This part searches for a value of the pressure that brings the lattice parameter a of YRe2SiC (Cmcm) to 3.881 Å. Results within 0.003 Å count as a match. The method is PBE, and the program is GPAW. The calculations can only be done at 0, 2, 4 and 8 GPa.

The first calculation is at 0 GPa. The result is 3.946 Å. So far the result is too high. Since pressure usually shortens the lattice parameters, the next setting should be 4 GPa. The run with 4 GPa gives 3.913 Å. A linear estimate from the last two runs puts the target near 7.9 GPa. The closest setting I can use is 8 GPa. The result there is 3.882 Å. The target of 3.881 Å is met within the tolerance. The search took three runs.